Adjustment of the biaxial strain in the (001) plane to reach a chosen strain normal to the plane for ZnGa2Se4 (I-4)

At what biaxial strain in the (001) plane does the strain normal to the plane of ZnGa2Se4 (I-4) reach 1.02 %, to within 0.20 %? This is answered with a series of PBEsol calculations in VASP. No intermediate settings are available, as runs are limited to -2, -1, +1 and +2 %.

At -2 %, the initial run yields 1.92 %.

At this point the result is too high. It is known that a crystal that is stretched in a plane usually gets thinner across it, so the search moves to +1 %, obtaining -0.98 %.

A straight line through the last two runs reaches the target at about -1.1 %. The nearest available setting is -1 %, which gives 0.97 %.

With this value inside the tolerance, the workflow finishes.

The table below lists every run described above, in the order in which it was carried out.

```
strain (%)  normal strain (%)
-2                       1.92
1                       -0.98
-1                       0.97
```